**Screening single layers by effective electron mass**

The target is an effective electron mass of 0.23 mₑ, with a tolerance of 0.03 mₑ, among 14 single layers. Each candidate is calculated separately with rev-vdW-DF2 in Quantum ESPRESSO.

The minimum direct gap of each candidate is already known from earlier calculations:

| candidate | minimum direct gap (eV) |
|---|---|
| HfPtSe2S2 | 0.9 |
| In2BrCl | 2.5 |
| Sn2BiSb3Te8 | 0.9 |
| Si3H | 1.4 |
| Bi3SbTe6 | 1.1 |
| BN | 4.7 |
| InSiTe3 | 0.8 |
| SnH4N2F2 | 3.5 |
| MgCl2 | 5.9 |
| SnPS3 | 1.8 |
| LiSbO2 | 2.7 |
| GeH | 1.1 |
| WS2 | 1.9 |
| PtSn2S6 | 1.8 |

In earlier results for single layers, the minimum direct gap and the effective electron mass mostly rise together. A larger minimum direct gap therefore points to a larger effective electron mass, and that guides the choice.

1. First up is Sn2BiSb3Te8. Its effective electron mass comes out at 0.10 mₑ.
2. The last result lies below the target. Going to a larger minimum direct gap, the choice is SnPS3 with 1.8 eV, giving 0.77 mₑ.
3. The last result lies above the target. Going to a smaller minimum direct gap, the choice is Bi3SbTe6 with 1.1 eV, giving 0.09 mₑ.
4. The result is below the target, so I moved to a crystal with a larger minimum direct gap, namely Si3H at 1.4 eV. It gives 0.22 mₑ.

The value is acceptably close to 0.23 mₑ, which makes this crystal the answer.